Among 11 crystals of three elements, we want one with a minimum direct gap of 3.00 eV, accepting a deviation of up to 0.10 eV. The candidates are run one by one with PBE+rVV10L in VASP 6.6.1. Before these calculations, the structures had already been relaxed with PBE. The mean atomic mass is already known for each candidate and is listed in the table below.

```
candidate	structure	mean atomic mass (u)
Si3CO8	Fmm2	18.69
Na2PbO2	C2/c	57.04
CaTi2O5	Pmmn	26.98
Cd6SeS5	P3m1	76.14
HfGe2N4	P2_1/m	54.25
Nb2Pd3Se8	Pbam	87.45
Mn2AsCl	P-6m2	55.06
Mg6SeS5	P3m1	32.09
MgSnO3	R-3	38.20
La2MgO4	I4/mmm	52.30
Rb3Na2Br5	I4/mmm	70.19
```

Among crystals of three elements, a higher mean atomic mass has mostly gone together with a smaller minimum direct gap in earlier results. That trend helps decide which candidate to try next.

We started with Nb2Pd3Se8, which gives 0.66 eV. That is too low, so the next candidate should have a lower mean atomic mass. We chose HfGe2N4, whose mean atomic mass is 54.25 u, and it gives 1.60 eV. The target lies higher, so we went to a crystal with a lower mean atomic mass: Mg6SeS5, at 32.09 u, which gives 2.62 eV. A linear estimate from the two most recent results gives a mean atomic mass of about 23.83 u. The nearest remaining crystal is CaTi2O5, with 26.98 u, and it gives 2.99 eV. This is within the tolerance, so this crystal is the one sought.